### Which pressure gives AlRu (CsCl type) the wanted Drude plasma energy

Here is how I found the pressure at which AlRu (CsCl type) has a Drude plasma energy of 7.906 eV, to within 0.010 eV. All runs were done with PBE in VASP. I should add that I can only run the calculations at 0, 2.5, 5 and 7.5 GPa and at nothing in between.

The first setting was 0 GPa, with a result of 7.684 eV. With the first run at the very end of the range and its value too low, there was just one direction left to go. 5 GPa came next and gave 7.835 eV. On a straight line through the previous two points the target falls at about 7.4 GPa. Taking the nearest setting, 7.5 GPa, gave 7.911 eV. Since this lies within the tolerance, the search was complete after three runs.